For Si3GeO8 (C2), we look for the biaxial strain in the (001) plane that gives an in-plane stress of 0.535 GPa within 0.050 GPa, using PBE calculations in VASP 6.6.1. We restrict the calculations to the settings -1, -0.5, +0.5 and +1 %, since the setup admits no others.

We start at −1 % and obtain −0.556 GPa. The current value is too low. Since more stretching needs more tensile stress, the search moves to +0.5 %, which gives 0.313 GPa. Drawing a straight line through the last two results, we expect the target at about +0.88 %. The run at +1 %, the nearest setting, yields 0.540 GPa. That meets the tolerance, so no further run is needed.